The mean nearest-neighbour distance of SiGe (P3m1) as a function of biaxial strain in the (11-20) plane, and where it meets the target

To see at which biaxial strain in the (11-20) plane SiGe (P3m1) attains a mean nearest-neighbour distance of 2.3697 Å, within 0.0040 Å, we run a sequence of calculations with MACE-MPA-0 in MACE. The calculations are limited to a fixed set of settings, namely -3, -1.5, 0, +1.5 and +3 %, and no values in between are available.

At +3 %, the starting point, the result is 2.4247 Å.

The value so far is too high. Since stretching a crystal usually moves its atoms apart, the next setting should lie on the side this indicates, and so we take 0 %, which gives 2.3947 Å.

Treating the last two runs as lying on a straight line, the target falls at about -2.5 %. At -3 %, the nearest available setting, we find 2.3522 Å.

From a linear estimate based on the last two runs, the target should lie near -1.8 %. The run at -1.5 %, as close as the settings allow, gives 2.3718 Å.

That lies within the tolerance of the target, so the search ends here.

For reference, all of these runs are collected here in the order they were carried out.

```
strain (%)  mean nearest-neighbour distance (Å)
3                                        2.4247
0                                        2.3947
-3                                       2.3522
-1.5                                     2.3718
```